The goal is a density of 7.988 g/cm³ for NbN (NiAs type), within 0.007 g/cm³. We vary the strain along [0001] under uniaxial stress and calculate each setting with r2SCAN in VASP. We pick the answer from 0, +1, +2 and +3 %, because those are the only settings we can run.

At +2 %, the first calculation yields 8.037 g/cm³. So far the result is too high. We know that stretching a crystal usually lowers its density, so the next run uses +3 % and gives 7.987 g/cm³. This meets the target of 7.988 g/cm³ within the tolerance, which ends the search after two runs. Interpolation between the runs places an exact 7.988 g/cm³ at roughly +2.98 %.